Suppose we want the band gap of ZnSnO3 (R32) to be 1.16 eV, give or take 0.01 eV. What pressure is needed? Calculations with PBEsol, using the unnamed code, will tell us. You cannot pick any setting you like, though. A run can be carried out at 0, 2.5, 5 and 7.5 GPa only.

Our first calculation is at 2.5 GPa. The result is 1.20 eV. The value is too high, but with only one run we do not yet know which direction to take. A second run at 5 GPa gives 1.26 eV.

A linear estimate from the last two runs points to about 0.8 GPa. The nearest setting we can use is 0 GPa, and it gives 1.13 eV. The settings 0 GPa and 2.5 GPa are neighbours, and the target of 1.16 eV lies between their results, but neither result is within the tolerance. The closest is 0 GPa, with 1.13 eV. A straight line between the two results would reach the target at about 1.1 GPa.